A target defect formation energy among molybdenum vacancies in crystals that contain silicon

We are looking for a crystal among 12 molybdenum vacancies in crystals that contain silicon whose defect formation energy is 3.048 eV to within 0.050 eV. The defect formation energy is calculated for one candidate after another, using PBEsol in VASP. Before starting, it helps to look at the outward shift of the neighbours of the candidates, which earlier calculations have already provided.

| candidate | crystal structure | defect | mean outward shift of neighbours (Å) |
|---|---|---|---|
| W2Mo2Si5Ge3 | Pm | Mo vacancy (next to 5 Ge and 5 Si), cell of 23 atoms | -0.054 |
| Nb2MoSi6 | C222 | Mo vacancy, cell of 35 atoms | -0.063 |
| Pt2MoSi3 | Pmc2_1 | Mo vacancy, cell of 23 atoms | -0.082 |
| MoSi2C3 | P3m1 | Mo vacancy (site 1 of 2), cell of 47 atoms | 0.127 |
| RuMo3Si8 | Cmmm | Mo vacancy (site 1 of 2), cell of 23 atoms | -0.119 |
| WMo2Si6 | C222 | Mo vacancy, cell of 35 atoms | -0.072 |
| TiNbMoSi6 | P2 | Mo vacancy, cell of 35 atoms | -0.051 |
| MoSiGe | I4mm | Mo vacancy, cell of 26 atoms | -0.019 |
| WMoSi2Ge2 | C2/m | Mo vacancy, cell of 35 atoms | -0.043 |
| W2MoSi6 | C222 | Mo vacancy, cell of 35 atoms | -0.074 |
| WMoSi4 | C2/m | Mo vacancy, cell of 35 atoms | -0.044 |
| W3Mo2Si10 | C2/m | Mo vacancy, cell of 29 atoms | -0.057 |

A useful guide here comes from earlier results for molybdenum vacancies in crystals that contain silicon. In these, a larger outward shift of the neighbours is mostly found together with a higher defect formation energy, and we chose candidates accordingly.

The first candidate is the Mo vacancy in TiNbMoSi6, and its defect formation energy comes out as 3.734 eV. The result is above the target. Following the rule of thumb, we turn to a smaller outward shift of the neighbours and try the Mo vacancy in RuMo3Si8 (-0.119 Å), which gives 2.245 eV. A straight line through the last two results puts the target at an outward shift of the neighbours of about -0.082 Å. Of the candidates left, the Mo vacancy in Pt2MoSi3 comes nearest, with -0.082 Å, and it gives 2.499 eV. This is too low, so we next take a crystal with a larger outward shift of the neighbours: the Mo vacancy in W2Mo2Si5Ge3, whose outward shift of the neighbours is -0.054 Å. It gives 3.009 eV. That matches the target of 3.048 eV, and so this crystal is the one sought. The search took four runs in total.